This search looks for the strain along [100] under uniaxial stress that brings the volume per atom of YScSi2O7 (C2) to 12.09 Å³, to within 0.01 Å³, using PBEsol in the unnamed code. Because runs can only be performed at -1, 0, +1 and +2 %, the question comes down to choosing among these settings.

The search begins at +1 %, where the result is 12.13 Å³.

So far the result is too high. Physics offers a guide here: stretching a crystal usually gives it more volume. Following that hint, the next run uses 0 % and yields 12.09 Å³. This result is close enough to the target of 12.09 Å³, and the search stops.